The objective is a volume per atom of 11.82 Å³ for Y2ScAlN4 (C2/m), to within 0.01 Å³, by adjusting the strain along [010] under uniaxial stress. Each run is an LDA calculation in CP2K. Calculations are available only at the following settings: -1, 0, +1 and +2 %.

The first run, at 0 %, gives 11.77 Å³.

The value so far is too low. Since stretching a crystal usually gives it more volume, the next run uses +1 %, which gives 11.82 Å³.

This meets the tolerance, and the search is complete after two runs.